The transverse speed of sound of crystals that contain fluorine: locating a match

Which of 11 crystals that contain fluorine has a transverse speed of sound of 3.116 km/s, within 0.050 km/s? We calculate the transverse speed of sound one candidate at a time with PET-OMAD-S in UPET.

We start from the known mean atomic mass of all candidates:

\begin{tabular}{lr}
\hline
candidate & mean atomic mass (u) \\
\hline
RbKF2 (P4/mmm) & 40.6 \\
Sr3CaF8 (Pm-3m) & 37.9 \\
SrClF (P4/nmm) & 47.4 \\
LiF (wurtzite) & 13.0 \\
NaPF6 (Fm-3m) & 21.0 \\
BaSr3F8 (Pm-3m) & 46.0 \\
Cs3LiF4 (Pm-3m) & 60.2 \\
NaHF2 (I4/mcm) & 15.5 \\
Cs2NaScF6 (Fm-3m) & 44.8 \\
CsRb3F4 (Pm-3m) & 58.2 \\
Na4Br3F (Pm-3m) & 43.8 \\
\hline
\end{tabular}

For crystals that contain fluorine, earlier results link a higher mean atomic mass mostly to a lower transverse speed of sound. We pick candidates with this in mind.

1. A first calculation for Cs2NaScF6 yields 2.167 km/s.
2. Too low, so we turn to a lower mean atomic mass and pick LiF (13.0 u). The result is 3.103 km/s.

That matches the target 3.116 km/s within the tolerance, and the search stops at this crystal after two runs.